Steering the electron affinity of Sc4AlN5 (I4/m) with the thickness of a film with (110) faces

The goal is to find the thickness of a film with (110) faces at which the electron affinity of Sc4AlN5 (I4/m) comes to 3.126 eV, give or take 0.040 eV. The tool for this is PBEsol, run in Quantum ESPRESSO 7.5. Runs were possible at a fixed set of values, namely 4.9, 9.8, 14.7 and 19.6 Å.

A first run at 4.9 Å returns 2.075 eV.

The first run sat at one end of the range of settings, and its result came out too low. That leaves settings on one side only. The next run, at 14.7 Å, gives 3.039 eV.

Right direction, not far enough. The search continues at 19.6 Å, which yields 3.129 eV.

That counts as a match for 3.126 eV. The search stops after three runs.